The task was to find a crystal with a band gap of 3.1 eV, within 0.1 eV, among 12 crystals of space group R3 that contain oxygen. Calculations used PBE in Quantum ESPRESSO, one crystal after another. The crystal structures had been relaxed with LDA before these calculations. The mean atomic mass did not need calculating. It was known for all candidates, as follows.

```
candidate   mean atomic mass (u)
MgZnSn2O6                   42.3
ScGa2InO6                   39.5
YAl3O6                      26.6
GaIn2BiO6                   60.4
ScAl2GaO6                   26.5
LiTaNbAgO6                  48.5
LuGaIn2O6                   57.0
Sc2AlBiO6                   42.2
HfTiMn2O6                   43.2
Sc2AlGaO6                   28.3
NaLiNb2O6                   31.2
Li2TaSbO6                   41.3
```

We relied on a trend seen in crystals of space group R3 that contain oxygen. Where the mean atomic mass was higher, the band gap was mostly smaller. The next candidate was picked on that basis.

The first candidate was ScAl2GaO6. Its band gap came out as 4.9 eV. This was too high. We picked Sc2AlBiO6, with a higher mean atomic mass of 42.2 u. The result was 2.8 eV. A linear estimate placed the target at a mean atomic mass of about 40.0 u. Among the remaining crystals, ScGa2InO6 was closest at 39.5 u. It came out at 3.1 eV. The crystal matched the target. We stopped here.